### Biaxial strain in the (0001) plane as a means to set the band gap of KAs4IO6 (P6/mmm)

The aim here is to find the biaxial strain in the (0001) plane that gives KAs4IO6 (P6/mmm) a band gap of 3.289 eV, within 0.020 eV. All runs use HSE06@PBE, in GPAW. Before these calculations, the structures were relaxed with PBE. Values can be obtained at 0, +0.5, +1 and +1.5 %, but not in between.

The first setting is 0 %. It gives 3.402 eV. Too high a result at the end of the range leaves only one direction open. The first run gave such a result. The next run therefore uses +1 %. It yields 3.185 eV. A straight line through the last two runs reaches the target at about +0.52 %. The nearest setting available is +0.5 %. It gives 3.293 eV. This meets the target of 3.289 eV within the tolerance. The search is complete.